Selecting from crystals of space group C2/m by minimum direct gap

We seek, among 14 crystals of space group C2/m, one with a minimum direct gap of 3.2 eV (tolerance 0.2 eV). Candidates are calculated one by one with PBEsol in VASP 6.6.1. The table gives the known mean atomic mass of each candidate.

| candidate | mean atomic mass (u) |
|---|---|
| Mg5CdO6 | 27 |
| K2BiSbTe4 | 115 |
| Zn3As2S2Cl8 | 46 |
| TaSeN | 91 |
| As4N3F3 | 40 |
| Li2LaBiS4 | 61 |
| Na3In2CoO6 | 38 |
| Ba2GeSnF12 | 43 |
| Li5NbO5 | 19 |
| Hf4TiO10 | 61 |
| Si3CO8 | 19 |
| K4AgAuBi2 | 110 |
| LaAlAg2O4 | 56 |
| BaGeP2O8 | 33 |

Earlier results suggest that, for crystals of space group C2/m, a higher mean atomic mass usually comes with a smaller minimum direct gap, so we choose accordingly. Candidate 1 is LaAlAg2O4, with a minimum direct gap of 1.7 eV. Too low, so Li5NbO5 is tried next, with its lower mean atomic mass of 19 u. Result: 3.2 eV. This is the crystal we were looking for, so the search ends here.